For InSe (R3m), the strain along [1-100] under uniaxial stress is varied until the uniaxial stress is -1.2 GPa within 0.1 GPa. Each run is an r2SCAN+D3(BJ) calculation in VASP. Possible settings: -2, -1, +1 and +2 % only.

At +2 % the result is 1.2 GPa. More stretching needs more tensile stress. With the current value too high, that points to -1 %, which gives -0.6 GPa. Drawing a straight line through the last two results puts the target near -2.0 %. Next run at -2 %, the nearest available, gives -1.2 GPa. With -1.2 GPa at -2 %, the search ends after three runs.